At which biaxial strain in the (10-10) plane does the Fermi velocity of In2AsN (P3m1) reach 3.715 ×10⁵ m/s, within 0.007 ×10⁵ m/s? Calculations with PBEsol in VASP are used to find it. The choice of setting is restricted to -1.5, -1, -0.5 and 0 %.

Run 1, at -0.5 %: 3.617 ×10⁵ m/s. This is under the target. A second point is needed to see which way to move, so the next run is at -1 %: 3.675 ×10⁵ m/s.

A straight line through the last two runs reaches the target at about -1.34 %. The nearest available setting is -1.5 %, which gives 3.719 ×10⁵ m/s. This is within the tolerance, and the search ends after three runs.